The question here: at what biaxial strain in the (001) plane does the strain normal to the plane of BaSn2PbO6 (Amm2) reach -1.02 %, within 0.10 %? We answer it with PET-OMat-S calculations in UPET. Calculations can be done at -1.6, -0.8, +0.8 and +1.6 % and at no other settings.

Our first calculation is at -0.8 %, and it gives 0.52 %. So far the result is too high. We know that a crystal that is stretched in a plane usually gets thinner across it. That points us to +1.6 %, and this run gives -0.99 %. That meets the target, so we stop after two runs.